Which strain along a shortest lattice vector under uniaxial stress gives Bi2Te2S (single layer) an electron affinity of 4.722 eV? We accept results within 0.010 eV. The calculations use CP2K 2026.2 with PBE. We can only run the calculation at 0, +1.2, +2.4 and +3.6 %. No other settings are available.

At 0 %, the first run gives 4.565 eV.

The first setting lies at the end of the range. Its value is too low. So the search continues on the one side that is left, with +2.4 %. This gives 4.727 eV.

The value matches 4.722 eV within the tolerance, and no further run is needed.